**Searching crystals of space group P3m1 that contain iodine for a given minimum optical phonon frequency**

Using PBE+D3(BJ) in GPAW 26.7.0, I calculate the minimum optical phonon frequency of one candidate at a time until one of 9 crystals of space group P3m1 that contain iodine reaches 72 cm⁻¹, within 2 cm⁻¹.

The table shows the bulk modulus of the candidates, taken from earlier calculations.

```
candidate  bulk modulus (GPa)
MgCdPI                     27
RhAsI                      58
Be2PI                      42
HfPI                       33
HfAsI                      32
Be2AsI                     39
ZrPI                       33
Cd2AsI                     27
Be2SbI                     29
```

Earlier results on crystals of space group P3m1 that contain iodine link a higher bulk modulus to a higher minimum optical phonon frequency in most cases, and I rely on that when picking candidates.

I begin the search with Be2AsI and obtain a minimum optical phonon frequency of 52 cm⁻¹. That is too low, so I turn to a crystal with a higher bulk modulus: Be2PI, whose bulk modulus is 42 GPa. It gives 72 cm⁻¹. This candidate is the one I wanted, found after two runs.